### The band gap across crystals of space group C2/m and the search for a target value

Using PBEsol+D3 in GPAW, we calculate the band gap of 8 crystals of space group C2/m one by one until one reaches 1.04 eV within 0.03 eV. Before these calculations, we relax the crystal structures with r2SCAN+D3(BJ). The table lists the mean atomic mass of each candidate, which is already known.

```
candidate  mean atomic mass (u)
GaInS2                     62.2
BiSe2                     122.3
As2Se3                     77.4
GaTe                       98.7
ZnPS3                      38.5
BiTe2                     154.7
GeSn2Se6                   87.1
BiS2                       91.0
```

The search draws on earlier results for crystals of space group C2/m, in which the band gap is mostly smaller where the mean atomic mass is higher.

For GeSn2Se6, the first candidate, we obtain a band gap of 0.27 eV. The value falls short, so we move to ZnPS3, with a lower mean atomic mass of 38.5 u. It returns 1.96 eV. From a linear estimate, the target lies at a mean atomic mass of about 65.0 u. Among the candidates left, GaInS2 is closest with 62.2 u, giving 1.05 eV. That matches the target of 1.04 eV, and the search stops after three runs.